Goal: a density of 8.44 g/cm³ for Cd (hcp), within 0.01 g/cm³, by choice of strain along [0001] under uniaxial stress. The runs are done with r2SCAN in the unnamed plane-wave code. The choice of settings is limited to -0.8, 0, +0.8 and +1.6 %.

We start at 0 % and obtain 8.48 g/cm³. It is known that stretching a crystal usually lowers its density. The value so far is too high, so the next run uses +1.6 %, with a result of 8.37 g/cm³. The last two runs define a line that meets the target near +0.58 %. Running at +0.8 %, the nearest setting, gives 8.42 g/cm³. The search ends without a setting inside the tolerance. The results for 0 % and +0.8 %, which are neighbours, enclose the target of 8.44 g/cm³. Of these, +0.8 % comes closest with 8.42 g/cm³. Drawing a straight line between them gives about +0.53 % for the target.